### Share of Ga replaced by Al and the static permittivity of GaN (wurtzite)

The task is to find the share of Ga replaced by Al at which the static permittivity of GaN (wurtzite) reaches 9.4, within 0.1. PBE calculations in VASP provide the answer. The available runs cover 0, 33.3, 50, 83.3 and 100 % and no settings in between.

At 83.3 %, the first run yields 9.0.

That is too low, and one run does not show which way to go, so the second run uses 100 %. It gives 8.7.

The straight line through the two latest runs hits the target at about 61 %. We take 50 %, the nearest setting, and obtain 9.7.

This search ends without a qualifying setting. The neighbouring settings 50 % and 83.3 % bracket the target of 9.4, and neither falls within the tolerance. The closest result belongs to 50 %, at 9.7. Linear interpolation between the two results gives about 64 % for the target.